Which strain along [0001] under uniaxial stress gives Al4Pt3Ir (R3) a mean nearest-neighbour distance of 2.563 Å, within 0.001 Å? We address this with PET-MAD-S 1.6 calculations in UPET 0.3.1. Calculations are available only at -2, -1, 0, +1 and +2 %.

The initial setting is 0 %. It yields 2.569 Å. The result to date is too high. The next step follows from the fact that stretching a crystal usually moves its atoms apart. Setting -2 % gives 2.555 Å. A straight line through the last two runs reaches the target near -0.9 %. The nearest available setting is -1 %. It gives 2.563 Å. This agrees with the target within the tolerance, and the search ends.